The task is to find, among 9 films with (010) faces, one with an ionisation energy of 5.7 eV within 0.1 eV. Candidates are calculated one by one with r2SCAN+rVV10 in VASP. The crystal structures were relaxed with PBEsol beforehand.

The following table lists the band gap for every candidate, taken from earlier calculations.

```
candidate       crystal structure                    film  band gap (eV)
LiHC2O2(010)                  P-1                   9.4 Å          3.399
AlGaInP3(010)                Imm2                   4.0 Å          2.028
Ta2O5(010)                   Cmmm                  19.5 Å          1.319
In2IBr(010)                  Amm2                   9.3 Å          1.549
V2O5(010)                       –  12 Å, O at the surface          1.508
Na2LiN3O6(010)               Imm2                  15.4 Å          2.560
Ge4SnTe5(010)                  Cm                   6.3 Å          0.454
ZrHfO4(010)                P2_1/m                   7.1 Å          4.007
ScTaO4(010)                  P2/c                  11.4 Å          4.472
```

Among films with (010) faces, a larger band gap has mostly gone with a higher ionisation energy in earlier results, and the search uses this as a guide. The calculation for ZrHfO4(010) comes first and yields 6.1 eV. Since the value lies above the target, LiHC2O2(010) is chosen next for its smaller band gap of 3.399 eV. It yields 6.6 eV. For LiHC2O2(010), the result moved the wrong way. The band gap is therefore not the only guide. To lower the result, a crystal with a smaller band gap is taken: AlGaInP3(010) (2.028 eV). Its result is 5.7 eV. With 5.7 eV, AlGaInP3(010) meets the target of 5.7 eV after three runs.